We search 8 crystals of three elements for one with a Fermi velocity of 2.5 ×10⁵ m/s (to within 0.1 ×10⁵ m/s), calculating candidates one by one with RPBE in the unnamed code. All structures had been relaxed with PBE before these calculations. The table below gives the known mean atomic mass of every candidate.

```
candidate,structure,mean atomic mass (u)
FeCoNi,P3m1,58
MnPtTe2,P-3m1,126
NiPtW2,C2/m,155
CoPtTe2,P-3m1,127
Fe2NiPt,C2/m,91
PdPtTe2,P-3m1,139
NiPtRu2,C2/m,114
NiPtTe2,P-3m1,127
```

For crystals of three elements, earlier results suggest that the Fermi velocity is mostly higher where the mean atomic mass is higher, and the search follows this trend.

1. Starting with Fe2NiPt, we obtain a Fermi velocity of 3.2 ×10⁵ m/s.
2. To bring the value down, the search moves to a lower mean atomic mass and takes FeCoNi (58 u), which gives 2.5 ×10⁵ m/s.

This crystal is the one we were looking for, and the search ends here after two runs.